We search among 9 crystals of space group P2/m for one whose bulk modulus equals 20 GPa to within 1 GPa. Each candidate is calculated in turn, using PBE+D3(BJ) in the unnamed plane-wave code. Before the search begins, it helps to recall the mean nearest-neighbour distance of each candidate, which earlier calculations have already provided. These values are given in the following table.

| candidate | mean nearest-neighbour distance (Å) |
|---|---|
| NbSnS4 | 2.494 |
| ZrPtS4 | 2.451 |
| HfPtS4 | 2.445 |
| GaCuCl4 | 2.396 |
| ZrTi2SnTe8 | 2.796 |
| InCuI4 | 2.864 |
| TiPtS4 | 2.408 |
| WSnS4 | 2.437 |
| VPtS4 | 2.373 |

For crystals of space group P2/m, earlier results suggest that the mean nearest-neighbour distance and the bulk modulus tend to move in opposite directions: a larger mean nearest-neighbour distance mostly comes with a lower bulk modulus. This guides the choice of candidates. We start with ZrTi2SnTe8, for which the calculation gives 36 GPa. Since the value lies above the target, we turn to a crystal with a larger mean nearest-neighbour distance, namely InCuI4 with 2.864 Å, and obtain 21 GPa. Because this result meets the target of 20 GPa within the tolerance, this crystal is the one the search was after.